## Finding the strain along [100] under uniaxial stress that gives ZnIn2O4 (Pnma) a desired uniaxial stress

Here the question is at which strain along [100] under uniaxial stress the uniaxial stress of ZnIn2O4 (Pnma) comes to 1.872 GPa (within 0.400 GPa). Calculations with MACE-MPA-0 in MACE provide the answer. Runs are available at -2.4, -1.2, +1.2 and +2.4 % and at no other settings.

A first run at +2.4 % returns 4.048 GPa. The value so far is too high. Since more stretching needs more tensile stress, the next run moved to +1.2 %, which gave 1.977 GPa. That result lies within the tolerance, and no further runs were needed. The search took two runs in total.